**Finding the biaxial strain in the (11-20) plane that gives InSn (NiAs type) a chosen strain normal to the plane**

Suppose we need the strain normal to the plane of InSn (NiAs type) to be −0.759 %, within 0.200 %. We find the biaxial strain in the (11-20) plane that achieves this by calculating with PBEsol in the unnamed plane-wave code at one setting after another. Only a fixed set of settings is available for the runs, namely -1, -0.5, +0.5 and +1 %.

Our first calculation is at −0.5 %. The result is 0.770 %. The result so far is too high. Since a crystal that is stretched in a plane usually gets thinner across it, the next setting should lie on the side that corrects this, so we ran +1 %, which gave −1.552 %. A straight line through the last two runs reaches the target at about +0.49 %. The nearest available setting is +0.5 %, which gives −0.775 %. This meets the target within the tolerance, and the search stops here. All together, three runs were made.